# A wanted formation energy among crystals that contain hydrogen

The aim is to find, among 8 crystals that contain hydrogen, one with a formation energy of -1.353 eV/atom, to within 0.040 eV/atom. Candidates are calculated one after another with PBE+D3(BJ), using ABINIT. From previous calculations, the mean nearest-neighbour distances of the candidates are:

```
candidate           mean nearest-neighbour distance (Å)
AlHO2 (Pmmn)                                     1.4276
K2CaH2I2 (P4/mmm)                                2.7794
AlHO2 (Pnnm)                                     1.3832
K2CaH2Cl2 (P4/mmm)                               2.6192
LiHO (P4/nmm)                                    1.2914
AlHO2 (Cmc2_1)                                   1.4461
AlHO2 (Pmn2_1)                                   1.3579
K2CaH2Br2 (P4/mmm)                               2.6881
```

The choice is guided by a trend seen earlier for crystals that contain hydrogen. Those with a larger mean nearest-neighbour distance mostly show a higher formation energy.

1. Candidate 1 is AlHO2 (Pnnm). The calculation gives -2.322 eV/atom.
2. The value falls short, so the next choice is K2CaH2Cl2, with a larger mean nearest-neighbour distance of 2.6192 Å. It comes out at -1.353 eV/atom.

That matches the target -1.353 eV/atom within the tolerance, and the search ends after two runs.